This run series determines the pressure at which the mean nearest-neighbour distance of B4AsP2N (Amm2) reaches 1.781 Å, within 0.002 Å. Each run is an AM05 calculation in VASP. Calculations are restricted to the settings 0, 4, 8 and 12 GPa.

Run one uses 0 GPa. It yields 1.789 Å.

The value so far is too high. Since pressure usually brings the atoms closer together, the next setting is taken from the side this points to. That setting is 4 GPa. It gives 1.777 Å.

The target of 1.781 Å lies between the results for 0 GPa and 4 GPa. These two settings are neighbours in the available range. Neither result is within the tolerance. The closest is 4 GPa, with 1.777 Å. A straight line between the two results reaches the target at about 2.7 GPa.